We look for the biaxial strain in the (0001) plane at which the density of SnPbTeS (R3m) equals 7.27 g/cm³, allowing a tolerance of 0.01 g/cm³. The answer comes from calculations with PBEsol in GPAW. Calculations are available only at the following settings: -1.2, 0, +1.2 and +2.4 %.

At 0 %, the starting point, the result is 7.19 g/cm³.

Because stretching a crystal usually lowers its density, a result that is too low tells us which side to search on. The next run uses −1.2 % and gives 7.27 g/cm³. The value is within the tolerance, which completes the search after two runs.